The lattice parameter a of AlGaInAs3 (Pm) depends on the share of As replaced by Sb. We seek the setting that gives 7.63 Å, within 0.03 Å, using calculations with r2SCAN in VASP 6.6.1. Only the settings 0, 33.3, 66.7, 83.3 and 100 % may be used for runs. Intermediate values are not accessible.

A first calculation at 33.3 % gives a value of 7.32 Å. This is too low. With a single run the direction is not yet known, so a second run is made at 83.3 %. It gives 7.62 Å. This value is close enough to 7.63 Å, and the search is complete after two runs.